## Screening crystals of four elements by band gap

This search uses rSCAN in GPAW 26.7.0 to calculate the band gap of 11 crystals of four elements, one at a time, until one comes to 3.1 eV within 0.1 eV. Before these calculations, the crystal structures were relaxed with PBE. The table below gives the known mean atomic mass of each candidate.

| candidate | mean atomic mass (u) |
|---|---|
| Cd8Te3Se4S (P3m1) | 101.88 |
| KNaTiF6 (F-43m) | 24.88 |
| GaBSbAs (Pmm2) | 69.30 |
| Li2ZnCdAs2 (P-4m2) | 56.92 |
| Ba2ZrTiO6 (Pmm2) | 50.97 |
| Ga3In2As2P3 (Cm) | 68.16 |
| LiGaAs2O7 (C2) | 30.77 |
| K2TaNbO6 (Fm-3m) | 44.80 |
| ZrHfSn2O8 (I-4) | 52.93 |
| ZrTiPb2O6 (I4mm) | 64.95 |
| BeHg2Te2Se (I-4m2) | 124.06 |

Among crystals of four elements, a higher mean atomic mass has mostly gone with a smaller band gap in earlier results. That is used here to pick candidates. We start with BeHg2Te2Se. Its band gap comes out at 0.3 eV. Since the value falls short, we turn to Ga3In2As2P3, with a lower mean atomic mass of 68.16 u. The result is 0.9 eV. Below target. Next is LiGaAs2O7, chosen for its lower mean atomic mass (30.77 u), and it gives 3.1 eV. This is the crystal we were looking for, found after three runs.